Determination of the strain along [100] under uniaxial stress at which GaInSbAs (Pmm2) attains a specified mean nearest-neighbour distance

The aim is a mean nearest-neighbour distance of 2.613 Å (tolerance 0.001 Å) for GaInSbAs (Pmm2), to be reached by adjusting the strain along [100] under uniaxial stress. All runs are carried out with VASP at the PBE level. The available settings are restricted to -2.4, -1.2, 0, +1.2 and +2.4 %.

Starting at 0 %, the calculation yields 2.626 Å. A value that is too high has been obtained up to this point. Given that stretching a crystal usually moves its atoms apart, the next run is made at -1.2 %. The result is 2.619 Å.

From a straight line through the two latest points, the target is expected at about -2.2 %. A run at -2.4 %, the nearest possible setting, gives 2.612 Å. The result agrees with the target, 2.613 Å, to within the tolerance. The search is therefore stopped.

The calculations referred to above are collected in the table that follows, listed in sequence.

```
strain (%)  mean nearest-neighbour distance (Å)
0                                         2.626
-1.2                                      2.619
-2.4                                      2.612
```